# Which share of Lu replaced by Y gives LuNiSb (half-Heusler) the wanted longitudinal speed of sound

Here is how I found the share of Lu replaced by Y at which LuNiSb (half-Heusler) has a longitudinal speed of sound of 4.55 km/s, to within 0.03 km/s. All runs were done with PBEsol in VASP. Runs are possible only at 0, 25, 50, 75 and 100 %, so that is the set of settings to choose from.

I started at 100 % and got 5.04 km/s. Because the run at the end of the range already gave too high a value, the remaining candidates all lay on one side of it. Of those, 75 % was next, and it gave 4.86 km/s. On a straight line through the previous two points the target falls at about 32 %. Taking the nearest setting, 25 %, gave 4.57 km/s. Since this lies within the tolerance, the search was complete after three runs.